Adjusting the biaxial strain in the (010) plane to reach a required volume per atom of Si3Ge (Pmn2_1)

For Si3Ge (Pmn2_1), the biaxial strain in the (010) plane is sought at which the volume per atom comes to 21.19 Å³ (within 0.07 Å³). Calculations with PBEsol in GPAW 26.7.0 were used for this. It should be kept in mind that calculations are possible at -1.5, 0, +1.5 and +3 % and at no other settings.

The initial run was done at 0 % and yields 20.77 Å³. The value so far is too low. Since stretching a crystal usually gives it more volume, the next run uses +3 %, which gives 21.74 Å³.

From a straight line through the two most recent results, the target should be met near +1.3 %. The run was made at +1.5 %, the nearest possible setting, giving 21.24 Å³. The target of 21.19 Å³ is thus met within tolerance, and the search stops here.